**Determination of the strain along [001] under uniaxial stress at which CoNiCuSn (P2_1/m) reaches a specified density**

This entry records the search for the strain along [001] under uniaxial stress at which the density of CoNiCuSn (P2_1/m) reaches 9.217 g/cm³, within 0.004 g/cm³. Each run is a PBE calculation performed in VASP. Calculations are available only at the following settings: -1.5, -0.75, 0, +0.75 and +1.5 %.

At 0 %, the initial calculation yields 9.239 g/cm³. So far the result is too high. It is known that stretching a crystal usually lowers its density. The search therefore moves to +1.5 %, which yields 9.196 g/cm³. The straight line defined by the last two runs meets the target at approximately +0.77 %. The next run is therefore made at +0.75 %, the nearest available setting, giving 9.218 g/cm³. The result is within the tolerance, so no further run is needed. In total, three runs were made.